**Strain along [111] under uniaxial stress required for a given transverse strain of EuO (rock salt)**

For EuO (rock salt), the strain along [111] under uniaxial stress is varied until the calculated transverse strain equals -0.118 % within 0.030 %. All runs use LAK in VASP 6.6.1. Calculations are available only at the following settings: -1, -0.5, +0.5 and +1 %.

The first run, at +1 %, gives -0.216 %. At this stage the result is too low. It is known that a crystal that is stretched in one direction usually shrinks across it. The search therefore moves to +0.5 %, where the value is -0.115 %. The result agrees with the target of -0.118 % within the tolerance, so no further runs are needed.